**Selecting among crystals of space group R3m by minimum direct gap**

The runs below search 10 crystals of space group R3m for one with a minimum direct gap of 1.7 eV, within 0.1 eV. Candidates are taken in turn, and each is calculated with LDA in Quantum ESPRESSO. The geometries come from an earlier relaxation with rev-vdW-DF2 and were kept as they were for the present calculations. For every candidate, the mean atomic mass is known in advance and is listed in the following table.

| candidate | mean atomic mass (u) |
|---|---|
| SnBiSbTe4 | 137.12 |
| Ga2PF | 47.35 |
| TiPbSeC | 86.51 |
| Ga2PBr | 62.58 |
| GeSb2Te4 | 118.08 |
| Ga2PI | 74.33 |
| Ga2PCl | 51.47 |
| B2SeC | 28.15 |
| SiC | 20.05 |
| Sb2Te2Se | 115.54 |

Earlier results for crystals of space group R3m show that those with a higher mean atomic mass mostly have a smaller minimum direct gap, and this guided the choice of candidates.

The first candidate is TiPbSeC, which gives 0.7 eV. The result is too low. A crystal with a lower mean atomic mass is chosen next, namely B2SeC, with 28.15 u, and the calculation gives 2.8 eV. A linear estimate from the last two results suggests a mean atomic mass of about 58.72 u. Among the crystals not yet calculated, Ga2PBr is the closest, at 62.58 u, and its result is 1.4 eV. Drawing a straight line through the two most recent results places the target near a mean atomic mass of 55.20 u. The nearest remaining candidate is Ga2PCl (51.47 u), which yields 1.6 eV. That result matches the target of 1.7 eV, so this crystal is the one that was sought.